The question for Si3Ge3N8 (P-6) is at which biaxial strain in the (0001) plane its minimum direct gap reaches 2.80 eV, within 0.02 eV. I am answering it with optB88-vdW calculations in CP2K 2026.2. For this question I am limited to the settings 0, +0.5, +1 and +1.5 %, and I cannot place runs between them.

My first calculation was at 0 %. The result is 3.04 eV. Since the first value, taken at one end of the available settings, was too high, the remaining candidates all lie on a single side. Next comes +1 %, and it gives 2.80 eV. This is within the tolerance, so I stopped the search after two runs.